Which of 10 sheets that contain bismuth has a band gap of 1.39 eV, within 0.10 eV? We calculate the band gap one candidate at a time with LAK in VASP. The table below lists the mean nearest-neighbour distance for each candidate, taken from earlier calculations.

| candidate | mean nearest-neighbour distance (Å) |
|---|---|
| Bi2S3 | 2.809 |
| GeBiSbTe4 | 3.071 |
| BiBr3 | 2.911 |
| GeBiSbTe2Se2 | 2.948 |
| LiBiCl4 | 2.659 |
| BiCl3 | 2.753 |
| Bi2TeSeS | 2.944 |
| SrBiTe2F | 2.820 |
| Bi2Br5Cl | 2.849 |
| BiSbTe2Se | 3.073 |

Earlier results for sheets that contain bismuth show that those with a larger mean nearest-neighbour distance mostly have a smaller band gap. We use this to guide the choice.

GeBiSbTe2Se2 comes first. Its band gap is 1.00 eV. The value lies below the target, so the next candidate has a smaller mean nearest-neighbour distance: BiBr3 at 2.911 Å, giving 3.48 eV. A linear estimate from the last two results suggests a mean nearest-neighbour distance of roughly 2.942 Å. The closest remaining candidate is Bi2TeSeS (2.944 Å), which yields 1.56 eV. The results so far and the search rule put the mean nearest-neighbour distance of the wanted crystal between 2.944 Å and 2.948 Å. No untried candidate falls in that range, so the search ends without a match. The closest result belongs to Bi2TeSeS, with 1.56 eV.